**The pressure at which WC (P-6m2) reaches a target volume per atom**

This section searches for the pressure that brings the volume per atom of WC (P-6m2) to 10.20 Å³, within 0.04 Å³. All runs use r2SCAN in the unnamed code. We can only run the calculations at -2, -1, 0, 0.9, 2.1, 4.5, 9, 15, 22.5 and 30 GPa.

The search starts at 0 GPa, where the result is 10.42 Å³. The current value is too high, and pressure lowers the volume per atom. The next setting is therefore 15 GPa. It returns 10.06 Å³.

We fit a straight line to the last two runs and find the target at roughly 9.17 GPa. Running at 9 GPa, the nearest available setting, gives 10.19 Å³. The search stops here, with three runs in total, because this value matches 10.20 Å³ closely enough.